**Screening of crystals that contain phosphorus for a target band gap**

Among 9 crystals that contain phosphorus, the aim was to find one with a band gap of 1.3 eV within 0.1 eV. The band gap was calculated for one candidate at a time with r2SCAN in GPAW. Prior to these calculations, the structures were relaxed with PBEsol.

The table below lists the mean atomic mass, known in advance for each candidate.

```
candidate     structure  mean atomic mass (u)
SnP         zinc blende                    75
Ca2ZnP2          I4/mmm                    41
GaAlP2               Pm                    40
TlAuP2              R3m                   116
AlGa2P3              Cm                    43
Al3SbP2           I-4m2                    44
AlGaIn4P6            Cm                    62
Y2InP3            P-6m2                    64
AlIn3As2P2         Fmm2                    73
```

The choice was guided by earlier results for crystals that contain phosphorus, in which a higher mean atomic mass mostly went with a smaller band gap. The initial candidate, AlGa2P3, gave a band gap of 1.8 eV. The result was too high, so a crystal with a higher mean atomic mass was chosen next: Y2InP3, with a mean atomic mass of 64 u. It gave 0.0 eV. The straight line through the previous two results reached the target at a mean atomic mass of about 49 u. Among those left, Al3SbP2 was nearest, at 44 u, and its result was 1.3 eV. With this result, the crystal that was looked for had been found.